Which of 8 films that contain germanium has an ionisation energy of 4.512 eV, within 0.100 eV? We calculate the ionisation energy for one candidate at a time, with PBEsol in VASP 6.6.1.

Earlier calculations give the band gap of each candidate. The table lists them.

<table>
<tr><th>candidate</th><th>crystal structure</th><th>film</th><th>band gap (eV)</th></tr>
<tr><td>Al2Ga2GeO8(001)</td><td>C2/m</td><td>22.9 Å</td><td>1.5</td></tr>
<tr><td>GeSnN2(010)</td><td>Ima2</td><td>3.8 Å</td><td>0.9</td></tr>
<tr><td>GeSnO4(010)</td><td>Cmmm</td><td>13.1 Å</td><td>1.0</td></tr>
<tr><td>Ge3SnTe4(010)</td><td>Cm</td><td>4.2 Å</td><td>0.4</td></tr>
<tr><td>CdGeAs2(110)</td><td>–</td><td>8 Å, As at the surface</td><td>0.6</td></tr>
<tr><td>SiGeO4(010)</td><td>P2_1/c</td><td>8.6 Å</td><td>3.0</td></tr>
<tr><td>MgGeO3(11-20)</td><td>R-3</td><td>5.0 Å</td><td>2.7</td></tr>
<tr><td>ZrGeO4(001)</td><td>I4_1/a</td><td>13.2 Å</td><td>3.9</td></tr>
</table>

Earlier results for films that contain germanium show that those with a larger band gap mostly have a higher ionisation energy. We use this to guide the choice. First we calculate GeSnO4(010). We get 7.471 eV. Above the target. Next comes Ge3SnTe4(010), with a smaller band gap of 0.4 eV. It gives 4.396 eV. The linear estimate gives a band gap of about 0.4 eV. Of the crystals left, CdGeAs2(110) lies nearest, at 0.6 eV. We get 4.982 eV. The search ends here without a match. The results so far and the search rule place the wanted band gap between 0.4 eV and 0.6 eV. No untried candidate falls in that range. The closest result is that of Ge3SnTe4(010), with 4.396 eV.